Which of 13 crystals of space group P2 has a band gap of 2.62 eV, within 0.20 eV? The band gap is calculated with r2SCAN in VASP 6.6.1, one candidate at a time.

Earlier calculations give the following mean nearest-neighbour distance for each of the candidates.

```
candidate      mean nearest-neighbour distance (Å)
ZrHfTi2Si4Ge4                                2.601
HfTiNb2Si8                                   2.560
MgCdMo2O8                                    1.873
AlInAg2W4O16                                 1.888
Hf2N2O                                       2.077
HfSiGeO6                                     1.689
InAu9Sn2                                     2.873
ZrHf2GeO8                                    1.971
HfTiSi2O8                                    1.808
ZrTaNbSi6                                    2.592
Si3GeO8                                      1.770
LuScTaNbO8                                   1.958
HfTiMo2Si8                                   2.526
```

Since earlier results for crystals of space group P2 show that those with a larger mean nearest-neighbour distance mostly have a smaller band gap, the mean nearest-neighbour distance of each candidate offered a guide to where its band gap would lie.

The first result is that of HfTiNb2Si8: 0.00 eV.

The result is too low. Turning to a smaller mean nearest-neighbour distance, the next candidate is Hf2N2O (2.077 Å), which gives 2.46 eV.

With this, the search has found the crystal it was looking for after two runs.